**Adjusting pressure to obtain a given lattice parameter c for NbP (I4_1md)**

Aim: the pressure that brings the lattice parameter c of NbP (I4_1md) to 10.945 Å, within 0.010 Å. Method: LDA in GPAW. My calculations are restricted to the settings 0, 3, 6 and 12 GPa, so I cannot evaluate any value in between.

My first calculation is at 0 GPa, with a result of 11.219 Å. The last run left the value too high. Given that pressure usually shortens the lattice parameters, the next setting should be 3 GPa. With it I get 11.139 Å. Drawing a straight line through the last two runs puts the target at roughly 10.3 GPa. I take 12 GPa, the nearest available, and get 10.938 Å. This is close enough to 10.945 Å, so no further run is needed.

All runs described so far are summarized below in the order in which I carried them out.

```
pressure (GPa)   c (Å)
0               11.219
3               11.139
12              10.938
```